Using PBEsol in Quantum ESPRESSO, we searched for the biaxial strain in the (0001) plane giving a mean nearest-neighbour distance of 2.220 Å for La2VMoN4 (P-6m2), to within 0.001 Å. Only the settings 0, +1, +2 and +3 % were accessible to the calculations.

The first run, at 0 %, gave 2.211 Å. So far the value had been too low. As stretching a crystal usually moves its atoms apart, the search continued at +2 %, where the result was 2.229 Å. Following a straight line through the previous two runs to about +1.0 %, we ran at the nearest setting, +1 %, and obtained 2.220 Å. The value was within the tolerance, which ended the search.